At what pressure does the volume per atom of H8C14N (C2/c) reach 8.718 Å³, within 0.090 Å³? Calculations with rVV10 in the unnamed code answer this. Each run must use one of the listed settings. These are 0, 1.5, 3, 4.5 and 6 GPa.

First try: 0 GPa. This gives 9.988 Å³. Here the result is too high. It is known that pressure lowers the volume per atom. Following this, we try 1.5 GPa. It yields 9.199 Å³. Next comes a linear estimate. The last two runs point to about 2.4 GPa. At 3 GPa, the closest setting, the result is 8.732 Å³. The result matches 8.718 Å³ within the tolerance. We stop here.